Identifying a crystal with a specified ionisation energy among films that contain oxygen

Which of 9 films that contain oxygen has an ionisation energy of 6.971 eV, within 0.050 eV? Candidates are calculated one at a time with rev-vdW-DF2 in CP2K 2026.2. The crystal structures had been relaxed with PBE before these calculations.

The following table gives the band gap of every candidate. These values come from earlier calculations.

```
candidate       crystal structure                     film  band gap (eV)
ZrHfO4(010)                     –   10 Å, O at the surface           3.31
ZrHfSO3(010)                    –   10 Å, S at the surface           2.35
MgTi2O5(001)                 Cmcm                   15.2 Å           2.11
BaAgO2(001)                  Cmcm                    4.4 Å           0.23
ZrHfSeO3(010)                   –  10 Å, Se at the surface           1.91
Al2O3(100)                   C2/m                    5.8 Å           4.23
LiNbO3(10-11)                 R-3                    8.7 Å           3.61
LaNbO4(001)                I4_1/a                    5.9 Å           4.18
Sr2ZrSnO6(100)             P4/mbm                    8.7 Å           2.02
```

Earlier results for films that contain oxygen show that those with a larger band gap mostly have a higher ionisation energy. This was used to guide the choice.

The search begins with Al2O3(100), which gives 7.125 eV. Because the result is too high, LaNbO4(001) is calculated next, as its band gap of 4.18 eV is smaller. It gives 6.996 eV. The result for LaNbO4(001), 6.996 eV, meets the target of 6.971 eV. In total two runs were needed.